### Choosing the strain along [11-20] under uniaxial stress for a wanted effective hole mass of Al2O3 (R-3c)

Aim: find the strain along [11-20] under uniaxial stress at which Al2O3 (R-3c) has an effective hole mass of 1.033 mₑ, within 0.006 mₑ, using r2SCAN in VASP 6.6.1. The only available settings are -0.8, 0, +0.8 and +1.6 %.

Starting at 0 % gives 1.072 mₑ. That is too high, and one run does not show which way to go, so a second run follows at -0.8 %: 2.660 mₑ. Since the last step led away from the target, +0.8 % on the other side is tried next and gives 1.033 mₑ. This meets the target of 1.033 mₑ within tolerance, and no further runs are needed.